**Selecting among crystals that contain aluminium by their minimum optical phonon frequencies**

This search targets a minimum optical phonon frequency of 145.7 cm⁻¹ (within 4.0 cm⁻¹) among 9 crystals that contain aluminium. I calculate candidates one by one with PET-OMat-S in UPET.

I start from the bulk modulus values of the candidates, known from earlier calculations and collected in the following table.

```
candidate         bulk modulus (GPa)
Ti2AlFeO6 (R-3)                  145
TiAlCoRh (P4mm)                  171
Al10CoW (R-3)                    115
AlBiS3 (P2_1/m)                   41
Al2GaBN4 (I-4)                   216
Al2NiAgRu (I4mm)                 142
TaMnAlNi (F-43m)                 192
Al2GaIn2P5 (C2)                   72
TiTaAl3Ni3 (R3m)                 145
```

I guide the selection by a trend seen in earlier results for crystals that contain aluminium: a higher bulk modulus mostly comes with a higher minimum optical phonon frequency. The first candidate is TaMnAlNi, for which I obtain 189.6 cm⁻¹. With the result above the target, I move to TiTaAl3Ni3, whose bulk modulus of 145 GPa is lower. The calculation gives 81.7 cm⁻¹. A straight line through the last two results puts the target at a bulk modulus of about 173 GPa. Of the remaining candidates, TiAlCoRh (171 GPa) comes closest and gives 148.8 cm⁻¹. This crystal is the one sought, as its value is close enough to 145.7 cm⁻¹ to meet the tolerance.